## Search among crystals of space group P3m1 for a target Debye temperature

Task: find which of 13 crystals of space group P3m1 has a Debye temperature of 268.62 K, within 6.00 K. The Debye temperature is calculated for one candidate at a time with Stillinger-Weber in LAMMPS. The known mean atomic mass of each candidate is listed below.

```
candidate    mean atomic mass (u)
ZnCd2Hg3Te6                138.13
Cd4TeSe3                   101.77
Zn3CdTeS3                   66.54
Cd8Te3Se4S                 101.88
Cd5HgSe3S3                  91.31
Zn7HgTe2S6                  69.11
Cd5HgSeS5                   83.49
Cd7HgSe8                   101.20
ZnHg2Te2S                  125.64
Zn2Cd4Se3S3                 76.12
Cd6TeSe5                    99.74
ZnCd5SeS5                   72.23
Cd2Hg2SeS3                 100.14
```

Among crystals of space group P3m1, a higher mean atomic mass has mostly gone with a lower Debye temperature in earlier results, and the search uses this to choose the next candidate. Starting with Zn2Cd4Se3S3, the calculated Debye temperature is 299.17 K. This is too high, so a crystal with a higher mean atomic mass is next: Cd5HgSe3S3, with 91.31 u. It gives 266.54 K. This is the crystal that was looked for, and the search ends.